### Dependence of the lattice parameter a of SrZrO3 (cubic perovskite) on pressure

This search addresses the pressure at which SrZrO3 (cubic perovskite) attains a lattice parameter a of 4.109 Å (tolerance 0.002 Å), using VASP at the PBEsol level. The search was confined to the discrete settings 0, 1.5, 3 and 6 GPa.

The search is started at 0 GPa, where 4.134 Å is obtained.
Because pressure usually shortens the lattice parameters and the current value was too high, 1.5 GPa was chosen for the next run, giving 4.121 Å.
A linear estimate from the last two runs places the target near 2.9 GPa, so the closest available setting, 3 GPa, is used next and yields 4.110 Å.
The result falls within the tolerance, and the search was terminated at this point.